Using UPET with PET-OMat-S, we search for the biaxial strain in the (0001) plane at which MgCdS2 (R3m) has a density of 3.473 g/cm³, to within 0.008 g/cm³. Runs can be done at -2, -1, 0, +1 and +2 %, but not at any setting in between or beyond.

The first run, at +2 %, gives 3.309 g/cm³. The value we have is too low, and we know that stretching a crystal usually lowers its density. That points us to 0 %. This run gives 3.389 g/cm³. Drawing a straight line through the last two points puts the target near −2.1 %, so we run at −2 %, the closest setting available, and get 3.471 g/cm³. That falls close enough to 3.473 g/cm³, and the search is done.

The table below lists every run described above, in the order in which they were made.

| strain (%) | density (g/cm³) |
|---|---|
| 2 | 3.309 |
| 0 | 3.389 |
| −2 | 3.471 |